The question was at which biaxial strain in the (001) plane the strain normal to the plane of MnRh (CsCl type) reaches -1.182 %, within 0.200 %. It was answered by calculations with MACE-MPA-0 in MACE. The settings at which runs are possible are limited to -2, -1, +1 and +2 %.

First, a run at +2 % was made, giving -2.260 %.

It is known that a crystal that is stretched in a plane usually gets thinner across it. With the current value too low, the search was therefore moved to +1 %, where -1.179 % was found.

This agrees with the target of -1.182 % within the tolerance. In total, two runs were made.